We searched for the share of P replaced by N that gave AlGa2InP4 (P-42m) a density of 5.2 g/cm³, within 0.1 g/cm³. The calculations used PBEsol in Quantum ESPRESSO 7.5. The available settings were 0, 25, 50 and 75 %. No others could be used.

The first run was at 0 %. It gave 3.9 g/cm³. The first run sat at the edge of the available settings, and its value came out too low. That left one side to search. 25 % came next and gave 4.3 g/cm³. From the last two runs, a straight line gave about 81 %. We took 75 %, the closest available. It gave 5.2 g/cm³. The result was close enough to the target of 5.2 g/cm³. The search ended after three runs.